The target here is a lattice parameter c of 10.650 Å for Zr2HfO6 (Immm), accepted within 0.003 Å. Runs at different values of the pressure are calculated with PET-OMAD-S in UPET 0.3.1 until one meets it. The set of settings for which runs can be carried out is fixed to 0, 1.5, 3 and 4.5 GPa.

A first run is made at 3 GPa. It gives 10.670 Å.
The next setting follows from the fact that pressure usually shortens the lattice parameters. Since the value so far is too high, the run is made at 4.5 GPa, and the result is 10.650 Å.
With this result inside the tolerance, the workflow stops, having used two runs in total.